The question is at which biaxial strain in the (010) plane the density of TiGe3O8 (C2/m) reaches 5.503 g/cm³, within 0.010 g/cm³. Calculations with r2SCAN in VASP answer it. The set of accessible settings is limited to -1, 0, +1 and +2 %.

The search starts at 0 %. The result is 5.655 g/cm³. The current value is too high. It is known that stretching a crystal usually lowers its density. The next setting is chosen on that basis. The run uses +2 %. It gives 5.501 g/cm³.

The target of 5.503 g/cm³ is met within the tolerance. The search stops here. The exact target of 5.503 g/cm³ corresponds to about +1.97 %. This follows from interpolation between runs.